### Finding the share of S replaced by P that gives LaS (rock salt) a chosen volume per atom

At which share of S replaced by P does the volume per atom of LaS (rock salt) come to 26.0 Å³, within 0.1 Å³? This is answered with calculations using PBE in Quantum ESPRESSO 7.5. The choice is limited to 0, 25, 50, 75 and 100 %, because runs were possible only at these settings.

The search begins at 100 %, and the result there is 27.7 Å³.

With the first run at the limit of the range and its value too high, only the settings on the far side were left to try. 75 % came next and gave 27.1 Å³.

The last two runs give a linear estimate of about 29 %. The nearest setting to this is 25 %, where the result is 26.0 Å³.

This meets the target within the tolerance, which ended the search.